At which biaxial strain in the (0001) plane does the density of Al4NiPt3 (R3) come to 10.95 g/cm³, within 0.03 g/cm³? We run PBEsol calculations in VASP 6.6.1 to find out. We restrict the search to -2.4, -1.2, 0, +1.2 and +2.4 %, since the setup allows runs at these settings only.

The first result is 11.23 g/cm³, at 0 %.
The last run leaves the value too high. It is known that stretching a crystal usually lowers its density. Accordingly, the next run takes +1.2 %, giving 11.08 g/cm³.
A straight line through the last two runs reaches the target at about +2.2 %. The nearest available setting is +2.4 %, and it gives 10.94 g/cm³.
The result matches 10.95 g/cm³ within the tolerance, and the search stops after three runs.